## Searching crystals of space group Amm2 for a given maximum zone-centre phonon frequency without LO shift

The search covers 10 crystals of space group Amm2. Target: a maximum zone-centre phonon frequency without LO shift of 387 cm⁻¹, within 20 cm⁻¹. Each candidate is calculated in turn, with PET-MAD-S 1.6 in UPET.

Known values of the mean nearest-neighbour distance, from earlier calculations, are as follows:

| candidate | mean nearest-neighbour distance (Å) |
|---|---|
| Pb4Bi2PN | 2.8139 |
| Ca2AgPb | 3.1683 |
| TiTaAl4 | 2.7170 |
| W2MoSiC2 | 2.2548 |
| Ta2WMo3 | 2.7259 |
| SrCdSn2 | 3.1083 |
| Ca4Bi2PN | 2.7262 |
| Ca2InAg | 3.0830 |
| ZnSn5BiAsP2 | 2.5974 |
| Ta3NbO10 | 1.8669 |

The choice is guided by earlier results for crystals of space group Amm2. There, a larger mean nearest-neighbour distance usually means a lower maximum zone-centre phonon frequency without LO shift.

The search starts with TiTaAl4. The result is 364 cm⁻¹.

That is too low. The next candidate has a smaller mean nearest-neighbour distance: ZnSn5BiAsP2, at 2.5974 Å. It gives 393 cm⁻¹.

ZnSn5BiAsP2 meets the target with 393 cm⁻¹. The search took two runs.